The objective was a minimum direct gap of 1.35 eV (tolerance 0.01 eV) for Rb4TiPtBr12 (P-3m1), adjusted through the biaxial strain in the (0001) plane. Runs were done in CP2K with PBEsol. Only the settings -1.6, -0.8, 0, +0.8 and +1.6 % were available for runs.

The first run, at -0.8 %, gave 1.25 eV. Too low. A further run at 0 % was made to establish the direction and returned 1.29 eV. The step had not gone far enough. Going on to +0.8 % gave 1.32 eV. A straight line through the last two runs reached the target at about +1.60 %. The nearest available setting was +1.6 %, which gave 1.35 eV. This was within the tolerance, and the search ended after four runs.